At which strain along [111] under uniaxial stress does the volume per atom of BeTe (zinc blende) equal 21.28 Å³, within 0.01 Å³? Calculations with GFN1-xTB in tblite settle it. The search is limited to -1, -0.5, 0, +0.5 and +1 %. Runs cannot be made at any other setting.

The first run is at 0 %. It gives 21.42 Å³. So far the result is too high. Since stretching a crystal usually gives it more volume, the search moves to -1 %. That run gives 21.28 Å³. The target is met. The search ends here, after two runs.